### Finding a crystal with a given formation energy among crystals that contain tungsten

We look for a crystal among 13 crystals that contain tungsten whose formation energy is 0.510 eV/atom, to within 0.030 eV/atom. Candidates are calculated one by one with MACE-MPA-0 in MACE 0.3.16.

Earlier calculations give the volume per atom for every candidate, as shown in the following table.

| candidate | structure | volume per atom (Å³) |
|---|---|---|
| Ti3CrW2N6 | P-6 | 10.19 |
| Ta2Co9W | R-3m | 12.00 |
| HfWSi | half-Heusler | 19.46 |
| HfW2N3 | I4/mmm | 11.08 |
| W2MoSi4Ge2 | Cm | 14.06 |
| Nb2WCN2 | Immm | 10.85 |
| Nb4WSi | P4/mcc | 17.44 |
| Zr2W3Si4 | C2/m | 15.77 |
| CrWSi2Ge2 | Amm2 | 13.86 |
| TaW3 | Ama2 | 16.68 |
| AlW2 | Fmmm | 15.45 |
| TiW | Cmmm | 16.07 |
| W5Mo | Cmmm | 15.96 |

For crystals that contain tungsten, earlier results suggest that a larger volume per atom usually comes with a higher formation energy, and the search follows this.

The first candidate is CrWSi2Ge2, whose formation energy comes out at -0.095 eV/atom. Since the value falls short of the target, HfWSi was taken next because of its larger volume per atom of 19.46 Å³. The result is 0.522 eV/atom. This crystal meets the target of 0.510 eV/atom, and the search stops after two runs.